We sought, among 10 crystals that contain hafnium, one with a maximum zone-centre phonon frequency without LO shift of 366 cm⁻¹, within 20 cm⁻¹. The maximum zone-centre phonon frequency without LO shift was calculated for one candidate at a time, using PET-MAD-S 1.6 in UPET.

The table below lists the known mean atomic mass of each candidate.

```
candidate	structure	mean atomic mass (u)
HfNb5N6	P-6m2	60.6
HfTl2As2S6	P-3	84.5
HfTiC2	P6_3mc	62.6
HfSi4C5	Cm	35.1
HfTaMo4	Cmmm	123.9
HfVN2	P-6m2	64.4
HfTiC2	P4/mmm	62.6
HfWSe4	Pc	113.0
ZrHfC2	R-3m	73.4
Zr2HfAl2N5	R-3m	48.5
```

The choice of the next candidate was based on earlier results for crystals that contain hafnium, in which a higher mean atomic mass mostly accompanies a lower maximum zone-centre phonon frequency without LO shift. With HfTiC2 (P4/mmm) as the first candidate, the maximum zone-centre phonon frequency without LO shift is 640 cm⁻¹. With the value above the target, we turned to HfTl2As2S6, whose mean atomic mass is higher at 84.5 u, giving 372 cm⁻¹. The search among crystals stopped here, with the sought crystal identified after two runs.